The search asks which of 12 crystals of space group P4/mmm has a transverse speed of sound of 4.28 km/s, within 0.07 km/s. The transverse speed of sound is calculated with PET-OMat-S in UPET 0.3.1, one candidate at a time. The table below shows the mean nearest-neighbour distance of every candidate, as known from earlier calculations.

```
candidate   mean nearest-neighbour distance (Å)
Ti5Al4Cu                                 2.7923
HfVCN                                    2.1539
Nb2MnFe                                  2.6585
NbRu3Si2                                 2.5585
ZnAl3Pt12                                2.7508
CoCuW2                                   2.6461
SnPb3Te2S2                               3.1219
Ta4Co4NiRu                               2.6069
Fe4CoPd5                                 2.6759
Ti2Ru3W                                  2.6520
MgPbSeS                                  2.8860
LaPbBi2                                  3.5130
```

Among crystals of space group P4/mmm, earlier results indicate that a larger mean nearest-neighbour distance mostly goes with a lower transverse speed of sound, so the search was steered by the mean nearest-neighbour distance of each candidate.

1. The first candidate is CoCuW2, which gives 2.32 km/s.
2. The result is too low. A crystal with a smaller mean nearest-neighbour distance is chosen next, namely HfVCN, with 2.1539 Å, and the calculation gives 4.24 km/s.

With this the search ended, since this crystal meets the target of 4.28 km/s, after two runs in total.